Which biaxial strain in the (001) plane gives B2SbAs (P-4m2) the lattice thermal conductivity at 300 K we want

What biaxial strain in the (001) plane puts the lattice thermal conductivity at 300 K of B2SbAs (P-4m2) at 291.26 W/(m K)? Within 1.00 W/(m K) is good enough. We try settings one by one with PBEsol in Quantum ESPRESSO. Runs are possible at -2.25, -1.5, -0.75 and 0 %. That's the full list.

At -0.75 %, the result is 301.90 W/(m K). That's our starting point. That's too high. One run doesn't tell us which way to go. So we try -2.25 % next. It gives 317.51 W/(m K). Put a straight line through those two points. The target sits at roughly +0.27 %. We run 0 %, the nearest setting, and get 291.43 W/(m K). That is close enough to 291.26 W/(m K). The search is done after three runs.